# Choosing among crystals of space group R-3m to match a set effective electron mass

Which of 8 crystals of space group R-3m has an effective electron mass of 0.435 mₑ, to within 0.030 mₑ? Calculations with PBEsol in VASP, one candidate at a time, answer this.

Earlier calculations provide the band gap for every candidate, shown here.

| candidate | band gap (eV) |
|---|---|
| YGaN2 | 1.442 |
| Rb4ZnP2 | 0.772 |
| KN3 | 4.320 |
| LiCoO2 | 0.969 |
| CsICl2 | 2.186 |
| K2CaC2O6 | 4.400 |
| Y3In2N5 | 0.799 |
| Y2AlIn2N5 | 1.363 |

Among crystals of space group R-3m, a larger band gap has mostly gone with a larger effective electron mass in earlier results. We use this to choose the next candidate.

The first candidate is Y2AlIn2N5, and its effective electron mass comes out as 0.378 mₑ. The value falls short of the target, which points to a larger band gap. The next candidate is YGaN2, with 1.442 eV, giving 0.403 mₑ. Since the value is too low, a crystal with a larger band gap comes next. That is CsICl2, at 2.186 eV, and it yields 0.859 mₑ. The results gathered so far, together with the search rule, narrow the band gap of the wanted crystal to between 1.442 eV and 2.186 eV. As there are no untried candidates in that range, the search ends here. The closest we got was YGaN2's value of 0.403 mₑ.